The aim here is to find the strain along [1-100] under uniaxial stress that gives SrAl2GaSi (P-3m1) a transverse strain of −0.37 %, within 0.06 %. All runs use PET-MAD-S 1.6, in UPET. The available runs are limited to -2, -1, +1 and +2 %.

The first run, at −2 %, gives 0.60 %. The next run uses +1 % and gives −0.36 %. This choice follows from the last result, which was too high, and from the fact that a crystal that is stretched in one direction usually shrinks across it. This lies close enough to the target of −0.37 %. The search stops after two runs.